Share of Pd replaced by Pt needed to reach a target density for PdSe2 (Pa-3)

Using MACE with MACE-MPA-0, we look for the share of Pd replaced by Pt at which the density of PdSe2 (Pa-3) comes to 7.2 g/cm³, to within 0.1 g/cm³. Sampling is restricted to 0, 25, 50, 75 and 100 %, with nothing in between.

At 75 %, the first run gives 9.1 g/cm³. With the value above target and no direction yet known, a run at 50 % follows and yields 8.5 g/cm³. Right direction, but short of the target. Going on to 25 % gives 7.8 g/cm³. Following a straight line through the last two runs leads to about 4 %. At 0 %, nearest to that, the result is 7.2 g/cm³. The target of 7.2 g/cm³ is met within the tolerance, and the search is complete after four runs.